**Target mean nearest-neighbour distance of BaTiAg2Se4 (I222) and the corresponding biaxial strain in the (010) plane**

The question is at which biaxial strain in the (010) plane the mean nearest-neighbour distance of BaTiAg2Se4 (I222) comes to 2.5441 Å, within 0.0008 Å. It was answered by calculations with PBEsol using VASP. Runs are restricted to the settings -3, -2, -1 and 0 %.

The search was begun at 0 %, where 2.5542 Å was obtained. The result up to this point was too high. This, together with the fact that stretching a crystal usually moves its atoms apart, led to -1 % being calculated next, and 2.5505 Å was obtained. A straight line through the last two runs reaches the target at about -2.7 %. The nearest available setting, -3 %, gave 2.5389 Å. According to a straight line through the two latest results, the target lies at about -2.1 %. At -2 %, the nearest possible setting, 2.5446 Å was obtained. This result is within the tolerance, so the search was concluded.